To find the pressure that brings the minimum direct gap of GaAl3N4 (P-43m) to 5.58 eV within 0.01 eV, a series of DD-RSH-CAM calculations was run in VASP 6.6.1. Before these calculations, the structures were relaxed using r2SCAN. Calculations are, however, available only at 0, 5, 10 and 20 GPa, so the answer must be drawn from these settings alone.

The calculation at 0 GPa returns 5.41 eV. At the extreme setting tried first, the value came out too low. This leaves only the settings on one side of it, and of these 10 GPa is the next to be tried, yielding 5.50 eV. Drawing a straight line through the two most recent results, one expects the target at roughly 18.9 GPa. At 20 GPa, the nearest available setting, the value is 5.58 eV. As this is within the tolerance of the target, the search is complete, having required three runs in all.